Calculations with PBEsol, carried out in GPAW, are used to find the pressure that brings the density of TiRuBi2O6 (R-3m) to 9.056 g/cm³, within 0.020 g/cm³. Of all possible settings, only 0, 1.5, 3, 4.5 and 6 GPa are covered by calculations.

The first run, at 0 GPa, gives 8.876 g/cm³. So far the result is too low, and pressure raises the density. The search therefore moves to 3 GPa, which gives 9.068 g/cm³. With that, the result lies within the tolerance, and the search stops after two runs. For exactly 9.056 g/cm³, interpolating between runs gives a setting of about 2.81 GPa.